Selecting among crystals that contain magnesium by maximum zone-centre phonon frequency without LO shift

We screened 12 crystals that contain magnesium for a maximum zone-centre phonon frequency without LO shift of 242.50 cm⁻¹, within 7.00 cm⁻¹, by calculating one candidate at a time with PET-OMat-S in UPET. The following table lists the candidates together with their mean nearest-neighbour distance, taken from earlier calculations.

| candidate | mean nearest-neighbour distance (Å) |
|---|---|
| MgCuSe2 (Pmn2_1) | 2.442 |
| SrMg2Al2 (Cm) | 2.893 |
| YMg3Si2 (P6/mmm) | 2.814 |
| Mg3Se2S (I-4m2) | 2.538 |
| MgZr (R-3m) | 3.088 |
| Mg3Zn3Cd2Se8 (Cmm2) | 2.551 |
| MgAl2S4 (spinel) | 2.435 |
| MgCuO2 (P-6m2) | 2.045 |
| MgZrHg6 (P-6m2) | 3.047 |
| MgSiAs2 (P3m1) | 2.409 |
| Li2MgGe2Pb (R3m) | 2.715 |
| Mg3Zn2CdTe6 (P3m1) | 2.753 |

Previous results on crystals that contain magnesium showed the mean nearest-neighbour distance and the maximum zone-centre phonon frequency without LO shift mostly moving in opposite directions, those with a larger mean nearest-neighbour distance having a lower maximum zone-centre phonon frequency without LO shift. This guided the search. The first candidate was SrMg2Al2, with a calculated maximum zone-centre phonon frequency without LO shift of 332.55 cm⁻¹. The value lay above the target, and the search moved to a larger mean nearest-neighbour distance. The candidate MgZr, with a mean nearest-neighbour distance of 3.088 Å, gave 245.93 cm⁻¹. The result met the target of 242.50 cm⁻¹ within the tolerance, and this crystal was taken as the one sought.